# Which of the films with (11-20) faces has the wanted ionisation energy?

Which of these 10 films with (11-20) faces has an ionisation energy of 5.1 eV, within 0.1 eV? To answer that, the candidates were calculated one at a time with HSE06 in VASP 6.6.1. Before these calculations, the structures were relaxed with PBE, which is a different method from the one used for the values here. We already have the band gap of each candidate from previous calculations. They are:

```
candidate          crystal structure             film  band gap (eV)
In2SbAs(11-20)                   R3m            6.8 Å           0.90
ZnTe(11-20)                 wurtzite           10.9 Å           2.69
SrCaTeS(11-20)                   R3m           11.0 Å           2.44
AlIn2SbAs2(11-20)               P3m1            6.6 Å           1.04
CaMg2Bi2(11-20)                P-3m1            9.6 Å           1.06
GaInSbAs(11-20)                 P3m1            4.4 Å           2.20
SrMgTeSe(11-20)                  R3m            8.7 Å           2.59
K4ZnP2(11-20)                   R-3m            8.5 Å           0.79
GaIn2As2P(11-20)                P3m1            6.3 Å           1.16
SnC(11-20)                  wurtzite  5.4 Å, H-capped           3.84
```

A helpful pattern from earlier work on films with (11-20) faces is that those with a larger band gap mostly have a higher ionisation energy. We can use that to decide which candidate to try.

Starting with SrCaTeS(11-20), the calculated ionisation energy is 4.7 eV. Since the value falls short, the next candidate is ZnTe(11-20), whose band gap of 2.69 eV is larger. The result is 5.8 eV. From a linear estimate based on the last two results, a band gap of about 2.53 eV is needed. Among the remaining crystals SrMgTeSe(11-20), at 2.59 eV, is nearest to that. It gives 5.1 eV. This crystal is the answer, since its result is within the tolerance of the target.